My aim was a crystal with a band gap of 0.504 eV, within 0.100 eV, chosen from 14 crystals of three elements. I calculated each candidate's band gap in turn with HSE06+D3(BJ) in VASP 6.6.1. The atomic positions and cells had been relaxed with PBEsol before I ran these calculations.

I started from the known mean atomic mass of each candidate:

```
candidate                  mean atomic mass (u)
Na3BrCl2 (P-6m2)                             37
CsSnI3 (cubic perovskite)                   126
Al2AsP (P3m1)                                40
RbNaS (P4/nmm)                               47
LaCeO3 (P3m1)                                65
Cd4SiS6 (Cc)                                 61
InCu7O4 (P2/m)                               52
In2AsP (R3m)                                 84
MgZnO2 (R-3m)                                30
CuBiS2 (Pnma)                                84
ZnHgSe2 (P3m1)                              106
Al3GaP4 (P-43m)                              34
GaIn2Sb3 (I-4m2)                            111
GePbC2 (P-4m2)                               76
```

For crystals of three elements, earlier results show a clear tendency: a higher mean atomic mass mostly comes with a smaller band gap. I let this guide the choice.

1. I began with Cd4SiS6 and got 2.686 eV.
2. Since the value is too high, I chose ZnHgSe2, with a mean atomic mass of 106 u, which is higher. The result is 0.818 eV.
3. Drawing a straight line through the last two results, I expect the target near a mean atomic mass of 114 u. The closest candidate left is GaIn2Sb3, at 111 u, which gives 0.456 eV.

So this is the crystal the search was meant to find.